Task: find the biaxial strain in its plane at which ZrHf3Se8 (single layer) has a minimum direct gap of 0.818 eV, within 0.010 eV. The runs use PBE in VASP 6.6.1. Runs are possible only at 0, +0.75, +1.5 and +2.25 %.

We begin at 0 % and get 0.564 eV. Run one used an end setting and came out too low. That leaves settings on one side only. Next is +0.75 %, which gives 0.652 eV. A linear estimate from the last two runs gives about +2.16 %. The closest setting we can use is +2.25 %. The result is 0.812 eV. This is within the tolerance. The search ends.